Crystals that contain phosphorus: screening by maximum zone-centre phonon frequency without LO shift

Search among 9 crystals that contain phosphorus for one with a maximum zone-centre phonon frequency without LO shift of 337 cm⁻¹, with a tolerance of 20 cm⁻¹. The maximum zone-centre phonon frequency without LO shift of each candidate is calculated in turn, with r2SCAN+D3(BJ) in GPAW 26.7.0.

The table below collects the bulk modulus of each candidate, known from previous calculations.

| candidate | bulk modulus (GPa) |
|---|---|
| LiPSe2 (C2/m) | 24.4 |
| GaP (wurtzite) | 93.2 |
| PI3 (P6_3) | 7.9 |
| AlGaInP3 (P3m1) | 84.2 |
| GaBP2 (P-4m2) | 123.1 |
| InP (zinc blende) | 71.0 |
| Al3BAs2P2 (P3m1) | 93.4 |
| AlGaSbP (Pmm2) | 71.8 |
| NaHgP (P6_3mc) | 34.2 |

Earlier results for crystals that contain phosphorus show that those with a higher bulk modulus mostly have a higher maximum zone-centre phonon frequency without LO shift. This guides the choice among the candidates.

The search starts with AlGaInP3, whose maximum zone-centre phonon frequency without LO shift comes out at 448 cm⁻¹.

Above target, so the next pick is AlGaSbP, whose bulk modulus, 71.8 GPa, is lower. Result: 407 cm⁻¹.

With the value too high, InP (zinc blende) comes next for its lower bulk modulus of 71.0 GPa, and it gives 301 cm⁻¹.

Ending the search at this point. The runs made so far, read together with the search rule, place the bulk modulus of the wanted crystal between 71.0 GPa and 71.8 GPa. No candidate left untried has a bulk modulus in that interval. The nearest we came was InP (zinc blende)'s value of 301 cm⁻¹.